# Searching crystals of space group Imm2 that contain selenium for a crystal with a target band gap

The task was to identify, among 11 crystals of space group Imm2 that contain selenium, a crystal with a band gap of 1.140 eV ± 0.100 eV. I calculated candidates one by one using HSE06 in VASP 6.6.1. The crystal structures were relaxed beforehand with r2SCAN. Below, each candidate is shown with its mean atomic mass, known in advance.

\begin{tabular}{lr}
\hline
candidate & mean atomic mass (u) \\
\hline
Al2Se2S & 48.79 \\
Au2GeSe3 & 117.25 \\
Zn2BeSe2S & 54.96 \\
Mg5ZnCdSe7 & 60.87 \\
Zn3SeS2 & 56.54 \\
Mn2CdSe2S & 68.71 \\
ZnCdHgSe3 & 102.55 \\
Zn7SeS6 & 52.07 \\
Cd3SeS2 & 80.05 \\
Hg3SeS2 & 124.14 \\
Sc2GeTe3Se & 89.19 \\
\hline
\end{tabular}

Among crystals of space group Imm2 that contain selenium, earlier results indicate that a higher mean atomic mass usually comes with a smaller band gap. This tells me which candidate to try. Starting candidate: Al2Se2S, result 3.297 eV. To bring the value down, I picked ZnCdHgSe3, with a higher mean atomic mass (102.55 u), and got 1.065 eV. This crystal is the one I was looking for.